**The band gap of crystals that contain calcium and the choice of a candidate**

Calculations with HSE06 in the unnamed code, made for one candidate at a time, are to find which of 10 crystals that contain calcium has a band gap of 2.2 eV, within 0.2 eV. The mean nearest-neighbour distance of every candidate is known from previous calculations and is collected in the following table.

```json
[
  {"candidate": "CaYFe2O5", "structure": "P4/mmm", "mean nearest-neighbour distance (Å)": 2.0906},
  {"candidate": "SrCaLiPt", "structure": "Cm", "mean nearest-neighbour distance (Å)": 2.8200},
  {"candidate": "BaCaPb4", "structure": "Pnma", "mean nearest-neighbour distance (Å)": 3.2255},
  {"candidate": "Ca2Ge3O8", "structure": "C2/m", "mean nearest-neighbour distance (Å)": 1.9343},
  {"candidate": "CaHgO2", "structure": "R-3m", "mean nearest-neighbour distance (Å)": 2.0613},
  {"candidate": "Ca2ScBiO6", "structure": "R-3", "mean nearest-neighbour distance (Å)": 2.1248},
  {"candidate": "CaCu2S2", "structure": "P-3m1", "mean nearest-neighbour distance (Å)": 2.4843},
  {"candidate": "SrCa5Li3Pt3", "structure": "Cm", "mean nearest-neighbour distance (Å)": 2.7805},
  {"candidate": "Ca2GaAgSe4", "structure": "I-42m", "mean nearest-neighbour distance (Å)": 2.5683},
  {"candidate": "BaSrCa2Sb2O", "structure": "Imm2", "mean nearest-neighbour distance (Å)": 2.7986}
]
```

Previous results for crystals that contain calcium show mean nearest-neighbour distance and band gap mostly moving in opposite directions, those with a larger mean nearest-neighbour distance having a smaller band gap. This guides the selection.

For CaHgO2, the first candidate, the calculated band gap is 3.9 eV. The value exceeds the target, so the search moves to a larger mean nearest-neighbour distance, taking CaCu2S2 (2.4843 Å). Its result is 2.4 eV. This crystal meets the target, and the search ends after two runs.